### A search of films that contain arsenic by density of states near the Fermi level

The question is which of 10 films that contain arsenic has a density of states near the Fermi level of 0.26 states/eV per atom, within 0.02 states/eV per atom. I calculated the density of states near the Fermi level for one candidate at a time, with LDA in SIESTA. From earlier calculations we have the mean nearest-neighbour distance for each candidate:

```
candidate        crystal structure                     film  mean nearest-neighbour distance (Å)
LiFeAs(100)                      –   8 Å, Li at the surface                                2.385
LiFe2AgAs2(100)                  –   8 Å, Ag at the surface                                2.411
NaLiFe2As2(100)                  –   8 Å, Na at the surface                                2.411
LiCdFe2As2(100)                  –   8 Å, Cd at the surface                                2.432
CrPtSbAs(10-10)                  –   7 Å, As at the surface                                2.609
Zr9Si4As2(100)                   –  11 Å, As at the surface                                2.653
NiAs2(100)                    Pnnm                    7.1 Å                                2.267
BaRh2As2(101)               I4/mmm                    7.7 Å                                2.564
BeGeAs2(11-20)                 R3m                    5.7 Å                                2.266
CdSnAs2(11-20)                R-3m                    6.0 Å                                2.683
```

The choice was guided by earlier results for films that contain arsenic. In those, a larger mean nearest-neighbour distance mostly came with a higher density of states near the Fermi level.

NiAs2(100) came first. Its density of states near the Fermi level is 0.47 states/eV per atom. The result is above the target. I moved to a crystal with a smaller mean nearest-neighbour distance, BeGeAs2(11-20) with 2.266 Å. It comes out at 0.26 states/eV per atom. So this is the crystal that meets 0.26 states/eV per atom.